**Screening crystals of space group P4/mmm that contain silver by volume per atom**

The task is to find which of 8 crystals of space group P4/mmm that contain silver has a volume per atom of 12.759 Å³, within 0.100 Å³. The volume per atom is calculated for one candidate at a time with r2SCAN+rVV10 in the unnamed code.

Each candidate's mean atomic mass is known in advance. The values are:

```
candidate  mean atomic mass (u)
Al3Cu2Ag                   52.7
AgAu                      152.4
Al3Ni2Ag                   51.0
Al4Ni3Ag                   49.0
Al3NiAg2                   59.2
Al3Co2Ag                   51.1
Al2CoAg                    55.2
AgPd                      107.1
```

The search is guided by a trend seen in earlier results for crystals of space group P4/mmm that contain silver. Those with a higher mean atomic mass mostly also have a larger volume per atom.

Our first calculation, for Al3Ni2Ag, gives a volume per atom of 13.083 Å³.

The result is above the target. We move to a crystal with a lower mean atomic mass, Al4Ni3Ag at 49.0 u, and obtain 12.678 Å³.

This crystal therefore meets the target of 12.759 Å³, and the search is complete after two runs.